Among 9 crystals that contain oxygen, I searched for the one whose band gap is 4.32 eV, with a tolerance of 0.10 eV. I calculated the band gap for each candidate in turn using MS2 in GPAW 26.7.0. All structures were taken from an earlier relaxation with r2SCAN. The table below lists the mean atomic mass of each candidate, which was already known.

| candidate | mean atomic mass (u) |
|---|---|
| KPH2SO3 (Cm) | 19 |
| CaWO3 (cubic perovskite) | 54 |
| HfSiO4 (P-4m2) | 45 |
| GaCuW2O8 (C2/c) | 52 |
| Zr2N2O (I4/mmm) | 45 |
| SiGeO4 (P321) | 27 |
| ScAlO3 (P4/mbm) | 24 |
| YInSi2O7 (C2) | 34 |
| Bi2O3 (P-3m1) | 93 |

I chose the next candidate based on earlier results for crystals that contain oxygen, where a higher mean atomic mass usually comes with a smaller band gap.

1. The search started with HfSiO4, whose band gap turned out to be 2.83 eV.
2. To bring the result up, I went to SiGeO4, which has a lower mean atomic mass (27 u). Its result was 4.32 eV.

This crystal is the one I was looking for, so the search ended there.